Pressure needed to reach a target band gap in ZrO2 (fluorite)

Using PBEsol in SIESTA, we determine at which pressure the band gap of ZrO2 (fluorite) comes to 3.275 eV, within 0.004 eV. The runs were limited to 0, 2.5, 5, 7.5 and 10 GPa, and any answer has to be chosen from among these settings.

The first run, at 0 GPa, gives 3.239 eV.
Run one used an extreme setting and fell short of the target. With only one direction left to try, 5 GPa came next and gave 3.285 eV.
The runs at 0 GPa and 5 GPa lie on either side of the target. At 2.5 GPa, between them, the value is 3.263 eV.
For this case no setting is good enough. The target of 3.275 eV lies between the results for 2.5 GPa and 5 GPa, neighbours in the list of settings, and both miss it by more than the tolerance. 5 GPa comes closest, at 3.285 eV, and a straight line through the two results meets the target at about 3.9 GPa.